Calculations with MACE-MPA-0 in MACE were run on one candidate at a time to find which of 8 crystals of space group I-4 had a maximum zone-centre phonon frequency without LO shift of 405.06 cm⁻¹, within 20.00 cm⁻¹. The following values of bulk modulus, one per candidate, came from earlier calculations.

```json
[
  {"candidate": "YTaSi2O8", "bulk modulus (GPa)": 202},
  {"candidate": "MgAg2SiSe4", "bulk modulus (GPa)": 47},
  {"candidate": "SiGe5N8", "bulk modulus (GPa)": 187},
  {"candidate": "MgHgGe2As4", "bulk modulus (GPa)": 52},
  {"candidate": "ScTaSi2O8", "bulk modulus (GPa)": 213},
  {"candidate": "LaTaSi2O8", "bulk modulus (GPa)": 179},
  {"candidate": "Tl2CuAgS4", "bulk modulus (GPa)": 47},
  {"candidate": "LiCdAgSiS4", "bulk modulus (GPa)": 45}
]
```

The choice was guided by earlier results for crystals of space group I-4: in most of them, a higher bulk modulus came with a higher maximum zone-centre phonon frequency without LO shift.

Starting with ScTaSi2O8, the result was 843.40 cm⁻¹. Since the last result exceeded the target, MgHgGe2As4 was tried next, as its bulk modulus of 52 GPa was lower. It gave 280.23 cm⁻¹. The result was below the target, so the next candidate had a higher bulk modulus. This was LaTaSi2O8 (179 GPa), which gave 819.82 cm⁻¹. The search ended without a match. Based on the results so far and the rule that guided the search, the wanted crystal was expected to have a bulk modulus between 52 GPa and 179 GPa, but none of the untried candidates fell in that range. The closest result was that of MgHgGe2As4, at 280.23 cm⁻¹.